## Selection by formation energy among crystals of four elements

The task is to find which of 13 crystals of four elements has a formation energy of -0.5649 eV/atom, within 0.0900 eV/atom. The formation energy is calculated for one candidate at a time with LDA in CP2K.

From previous calculations, the following values of the volume per atom are known for the candidates.

```
candidate,structure,volume per atom (Å³)
La2SnPbO6,R-3,15.27
AlGa2In3Te6,Cm,26.54
KTiPI,R3m,24.98
GaInCu2O4,R-3m,12.07
AlGaBiAs,I2_12_12_1,26.12
Zr3TiN4O2,Amm2,16.27
Ga4SbAsN2,P3m1,16.77
MgCuPBr,R3m,19.50
ZnAlGaO4,Imma,9.69
ZnIn4CdO8,F-43m,13.10
Sc2InBiTe6,Pm,29.85
Mo4Te4Se3S,Cm,22.00
Bi4PIO4,C2/m,19.16
```

The choice is guided by a trend seen in earlier results for crystals of four elements: where the volume per atom is larger, the formation energy is mostly higher as well.

1. Starting with ZnAlGaO4, the result was -2.5015 eV/atom.
2. Too low. Following the rule of thumb, Mo4Te4Se3S was chosen next for its larger volume per atom of 22.00 Å³, and it gave -0.4717 eV/atom.
3. A linear estimate from the last two results placed the target at a volume per atom of about 21.43 Å³. The nearest candidate left was MgCuPBr (19.50 Å³), which gave -0.5886 eV/atom.

The result matches the target of -0.5649 eV/atom, so this is the crystal that was looked for. The search took three runs.